This example shows how to search 11 crystals that contain sulfur for a minimum direct gap of 0.445 eV, to within 0.100 eV, by calculating the minimum direct gap of one candidate at a time with PBE in GPAW with local orbitals. The crystal structures used here had already been relaxed with r2SCAN, which is a different method. The mean atomic mass is already known for all the candidates. It is listed below.

\begin{tabular}{lr}
\hline
candidate & mean atomic mass (u) \\
\hline
Zr2Si2SO7 (Cm) & 31.9 \\
Zn3Cd3SeS5 (P3m1) & 64.4 \\
Cs2LiVS4 (Fddd) & 56.5 \\
Hf2Si2SO7 (Cm) & 46.4 \\
Pb3Te2S (I4/mmm) & 151.5 \\
Si2Sn2SO7 (Cm) & 36.5 \\
K2LiVS4 (Fddd) & 33.0 \\
CdHgS2 (Pmn2\_1) & 94.3 \\
Cd3Pb3SeS5 (P3m1) & 99.8 \\
Mg3Cd3SeS5 (P3m1) & 54.1 \\
Rb2LiVS4 (Fddd) & 44.6 \\
\hline
\end{tabular}

Earlier results for crystals that contain sulfur show that those with a higher mean atomic mass mostly have a smaller minimum direct gap. We use this to guide our choice.

First, K2LiVS4: the calculation gives 1.540 eV. That is too high, so we pick a crystal with a higher mean atomic mass: Zn3Cd3SeS5, whose mean atomic mass is 64.4 u. It gives 1.223 eV. Fitting a straight line to the last two results, we expect the target near a mean atomic mass of 141.5 u. We try Pb3Te2S, the nearest remaining candidate at 151.5 u, and get 0.420 eV. That falls within the tolerance, so the search among the crystals is complete.